### Finding the strain along [001] under uniaxial stress that gives Ba2LaCu3O7 (Pmmm) the wanted density

At which strain along [001] under uniaxial stress does the density of Ba2LaCu3O7 (Pmmm) reach 6.710 g/cm³, within 0.006 g/cm³? I answer this question with PET-OMAD-S calculations in UPET. For this question, I am limited to 0, +1, +2 and +3 %.

My first run is at 0 %. The result is 6.743 g/cm³. My result is too high at this point. Since stretching a crystal usually lowers its density, the next setting should be +1 %. It gives 6.708 g/cm³. That meets the tolerance, and the search is complete.